Tuning the surface energy of Ti3CN2 (Immm) by thickness of a film with (001) faces

We want the thickness of a film with (001) faces at which Ti3CN2 (Immm) has a surface energy of 3.116 J/m², to within 0.010 J/m². To find it we run PBEsol in Quantum ESPRESSO 7.5 at several settings. Only 4.5, 9, 13.5 and 18 Å are available as settings for a run.

Starting point: 18 Å, which gives 2.917 J/m². With the first run at an end of the range and its value too low, there is just one side left to search. Next in line is 13.5 Å, giving 2.932 J/m². Right direction, too small a step. So we continue to 9 Å and get 2.974 J/m². Since the last step fell short, the next setting is 4.5 Å, beyond it. It yields 3.110 J/m². This is close enough to the target of 3.116 J/m², and the search stops after four runs.